The effective hole mass of Al2O3 (C2/m) was to be brought to 3.478 mₑ, within 0.020 mₑ, by choice of the pressure. The runs used optB88-vdW in VASP. Before these calculations, the structures had been relaxed with PBEsol. The set of settings was fixed in advance at 0, 2.5, 5, 7.5 and 10 GPa, so runs could be made at these values only.

The first run, at 0 GPa, gave 3.972 mₑ. With the first run already at the end of the available settings and its result too high, only one side was left to search. The run at 5 GPa followed and gave 3.572 mₑ. This moved toward the target without reaching it, so the search went further, to 7.5 GPa, which gave 3.528 mₑ. From the last two runs, a linear estimate pointed to about 10.3 GPa. At 10 GPa, the nearest setting available, the result was 3.485 mₑ. That met the target of 3.478 mₑ within the tolerance, so the search stopped.